Here the target is a volume per atom of 12.21 Å³ for InGaZnO4 (R3m), within 0.01 Å³, and the quantity we vary is the strain along [1-100] under uniaxial stress. Calculations are done with PET-OMat-S in UPET 0.3.1. Keep in mind that calculations are available only at -1.5, -0.75, 0, +0.75 and +1.5 %, so the answer has to be one of these settings.

The calculation at 0 % comes out at 12.18 Å³. So far the result is too low. Recall that stretching a crystal usually gives it more volume. Following that, we try +0.75 % next and obtain 12.21 Å³. The target is met within the tolerance, and the search is complete.